**GaAlN2 (P3m1): finding the biaxial strain in the (0001) plane that gives the wanted maximum zone-centre phonon frequency without LO shift**

I wanted the biaxial strain in the (0001) plane at which GaAlN2 (P3m1) has a maximum zone-centre phonon frequency without LO shift of 712.36 cm⁻¹, to within 3.00 cm⁻¹. To find it, I ran PBEsol in VASP. Runs are possible at -3, -1.5, 0, +1.5 and +3 % and at no other settings.

At 0 % the result is 699.54 cm⁻¹. Too low so far. With only one point the direction is unclear, so the second run is at +1.5 %, giving 687.66 cm⁻¹.

The linear estimate from the last two points is about −1.6 %. I ran the closest available setting, −1.5 %, and got 712.76 cm⁻¹. That is within the tolerance, so the search ends here.

I have put every run from the steps above into the following table, in the order they were made.

| strain (%) | max. phonon at Γ, no LO shift (cm⁻¹) |
|---|---|
| 0 | 699.54 |
| 1.5 | 687.66 |
| −1.5 | 712.76 |